**Searching among crystals that contain ruthenium for a target longitudinal speed of sound**

To find a crystal with a longitudinal speed of sound of 6.99 km/s, within 0.08 km/s, among 13 crystals that contain ruthenium, the candidates are calculated successively with PET-MAD-S 1.6 in UPET. The following table lists the candidates together with their known mean atomic mass.

```
candidate          mean atomic mass (u)
Al4CoRu3 (Im-3m)                  58.76
RuMoN2 (Pnnm)                     56.26
Sc3CuRu2 (P-3m1)                  66.76
NbRu2 (I4/mmm)                    98.35
TaRuGe (P4/nmm)                  118.22
Ti2RuMo (P4/mmm)                  73.19
ZrHfTiRuN4 (Pm)                   59.33
TaAlRu2 (P4/mmm)                 102.52
Ta2NbRu3 (P4/mmm)                126.34
TiAgRu2 (P4/mmm)                  89.47
RuGe2 (I4/mcm)                    82.11
TiCuRu2 (P4/mmm)                  78.39
Sc2AlRu3 (P-3m1)                  70.02
```

Previous results for crystals that contain ruthenium indicate that the longitudinal speed of sound is mostly lower where the mean atomic mass is higher. This relation informs the selection.

The first candidate is ZrHfTiRuN4, for which the longitudinal speed of sound comes out as 6.79 km/s. To raise the result, the search moves to a lower mean atomic mass, selecting RuMoN2 (56.26 u). The value obtained is 6.96 km/s. Accordingly, this is the crystal that was looked for, and no further candidates need be examined.